# The formation energy of crystals that contain bismuth: looking for a match

Calculations with PBE+D3(BJ) in VASP 6.6.1 are used to identify which of 14 crystals that contain bismuth reaches a formation energy of -0.90 eV/atom, within 0.08 eV/atom. The candidates are treated one at a time. As a guide, the following table gives the mean atomic mass of each crystal, already known.

| candidate | mean atomic mass (u) |
|---|---|
| BiI3 (P-3) | 147.42 |
| BiSbTe3 (Pmc2_1) | 142.71 |
| YBi2SbS6 (Cm) | 82.10 |
| CuBiCl4 (C2/m) | 69.05 |
| BiP (WC type) | 119.98 |
| Bi3As3Te4Se2 (P3m1) | 126.67 |
| BiF3 (P6_3/mmc) | 66.49 |
| Bi4Te3 (R-3m) | 174.10 |
| BiSb2AsTe5Se (Cm) | 124.44 |
| TiBeBi2O6 (P4mm) | 57.08 |
| Bi2PSe3 (P3m1) | 114.31 |
| AlBiTeSe2 (R3m) | 104.30 |
| BiSbS2I2 (Pmn2_1) | 108.11 |
| Bi3AsTe3Se3 (R3m) | 132.16 |

In crystals that contain bismuth, as earlier calculations show, a higher mean atomic mass mostly coincides with a higher formation energy. The search takes this tendency as its guide.

For BiI3, the first crystal examined, the result is -0.77 eV/atom. The result exceeds the target, and the search turns to a lower mean atomic mass. The choice is BiSbTe3, at 142.71 u, which yields -0.13 eV/atom. The outcome for BiSbTe3 runs against the rule of thumb and takes the value away from the target. Other factors besides the mean atomic mass must play a part, and the search continues. Since the value is too high, the next candidate should have a lower mean atomic mass. BiSbS2I2, with 108.11 u, gives -0.59 eV/atom. A linear estimate from the last two results gives a mean atomic mass of about 84.79 u. YBi2SbS6 is nearest among those left. Its mean atomic mass is 82.10 u, and it gives -0.86 eV/atom. This crystal fulfils the requirement, and no further candidates need to be examined.